Among 11 crystals of three elements, one with a Young's modulus of 147.1 GPa, within 10.0 GPa, is sought. Candidates are calculated one at a time with PET-OMat-S in UPET 0.3.1. For each candidate, the volume per atom from earlier calculations is as follows.

```json
[
  {"candidate": "In6As5P", "structure": "Cm", "volume per atom (Å³)": 29.1},
  {"candidate": "Co3IrRu3", "structure": "P3m1", "volume per atom (Å³)": 12.8},
  {"candidate": "HfTiN2", "structure": "P2/m", "volume per atom (Å³)": 10.7},
  {"candidate": "TiAl2Cu", "structure": "Pmn2_1", "volume per atom (Å³)": 14.9},
  {"candidate": "MgHg5S6", "structure": "P3m1", "volume per atom (Å³)": 26.3},
  {"candidate": "ReW2O9", "structure": "P4/mmm", "volume per atom (Å³)": 14.1},
  {"candidate": "TaAgN2", "structure": "R-3m", "volume per atom (Å³)": 13.7},
  {"candidate": "Al3GaNi4", "structure": "P4/mmm", "volume per atom (Å³)": 12.1},
  {"candidate": "Si2Ge3Sn", "structure": "Cm", "volume per atom (Å³)": 24.3},
  {"candidate": "Si3Ge4Sn", "structure": "P-43m", "volume per atom (Å³)": 23.7},
  {"candidate": "Sc4Ga3N7", "structure": "C2/m", "volume per atom (Å³)": 10.9}
]
```

Among crystals of three elements, those with a larger volume per atom have mostly had a lower Young's modulus in earlier results, and the choice of candidates follows this.

1. The search starts with In6As5P, whose Young's modulus comes out as 68.4 GPa.
2. Too low, hence a smaller volume per atom. Si2Ge3Sn, at 24.3 Å³, gives 100.4 GPa.
3. To bring the value up, Si3Ge4Sn with a smaller volume per atom (23.7 Å³) is calculated next: 106.6 GPa.
4. Since the value is too low, the search moves to a smaller volume per atom: TiAl2Cu (14.9 Å³), giving 144.3 GPa.

With the result inside the tolerance of the target, this crystal is the one sought. The search took four runs.